**Dependence of the uniaxial stress of Ge (diamond) on strain along [001] under uniaxial stress**

This section determines the strain along [001] under uniaxial stress required for Ge (diamond) to reach a uniaxial stress of −0.7 GPa within 0.1 GPa. All runs were performed in tblite at the GFN1-xTB level. Runs can be carried out at -2, -1, +1 and +2 % and at no other settings.

The first setting tested was +2 %, giving 1.5 GPa. Because more stretching needs more tensile stress, a result that is too high indicates on which side the next setting lies. +1 % was therefore run, giving 0.7 GPa. A straight line through the last two runs reaches the target at about −0.7 %. The nearest available setting, −1 %, gave −0.7 GPa. This lies within the tolerance, and the search was completed.